At which pressure does the minimum optical phonon frequency of BiFeO3 (R3c) come to 97.55 cm⁻¹, within 0.80 cm⁻¹? We answer this with r2SCAN runs in the unnamed plane-wave code. The only settings we can calculate are 0, 2.5, 5, 7.5 and 10 GPa.

We start at 0 GPa and get 81.22 cm⁻¹. At the extreme setting tried first, the value is too low, so only one direction is open. The next run takes 5 GPa and returns 90.47 cm⁻¹. We fit a straight line to the last two runs, which hits the target near 8.8 GPa. The run at 10 GPa, closest to that, gives 97.67 cm⁻¹. That lies close enough to 97.55 cm⁻¹, and the search ends after three runs.